Calculations at the revTPSS level in VASP are used here to find at which pressure the lattice parameter a of AgCl (rock salt) equals 5.3979 Å, within 0.0100 Å. The available settings are 0, 2, 4, 6 and 8 GPa, and runs at settings in between are not possible.

The first run, at 0 GPa, gives 5.5210 Å. The value so far is too high. Because pressure usually shortens the lattice parameters, the next run uses 2 GPa, which gives 5.4541 Å. Next, 4 GPa is chosen as the setting nearest to 3.7 GPa, where a straight line through the last two runs meets the target. It gives 5.3985 Å. Being within the tolerance, this result concludes the search.